The aim is to find, among 12 crystals of space group R-3, one with a density of 6.4 g/cm³, within 0.1 g/cm³. Candidates are calculated one by one with WC in SIESTA 5.4.2. Known values of mean atomic mass for the candidates:

| candidate | mean atomic mass (u) |
|---|---|
| MgGeH6 | 13 |
| Sn | 119 |
| MgTiO3 | 24 |
| BaZrB2O6 | 35 |
| Li2NbSbO6 | 32 |
| ScInO3 | 42 |
| AlInSe3 | 76 |
| BaSnB2O6 | 37 |
| Li2NbBiO6 | 41 |
| BaTiO3 | 47 |
| Ba2BiSbO6 | 70 |
| BaTiB2O6 | 30 |

Trend from earlier results, limited to crystals of space group R-3: higher mean atomic mass, mostly higher density. Candidates are picked accordingly.

The first candidate is BaZrB2O6, with a calculated density of 4.4 g/cm³. The value is below the target, so AlInSe3 comes next. Its mean atomic mass, 76 u, is higher, and its result is 5.4 g/cm³. The straight line through the last two results reaches the target at a mean atomic mass of about 117 u, and Sn (119 u) is closest among those left. It gives 6.4 g/cm³. The target value 6.4 g/cm³ is met by this crystal, and the search stops.